The aim is a mean nearest-neighbour distance of 2.5460 Å for ZnHgTeSe (R3m), within 0.0010 Å, and the biaxial strain in the (10-10) plane needed for it is determined by calculation (r2SCAN, VASP 6.6.1). Only the settings -3, -2, -1 and 0 % are available for the runs.

A first run was made at −2 %, giving 2.5371 Å.

With the value so far being too low, the search is moved towards −1 %, because stretching a crystal usually moves its atoms apart. This run gives 2.5458 Å. The value is accepted, since it falls within the tolerance of the target. The search ends after two runs.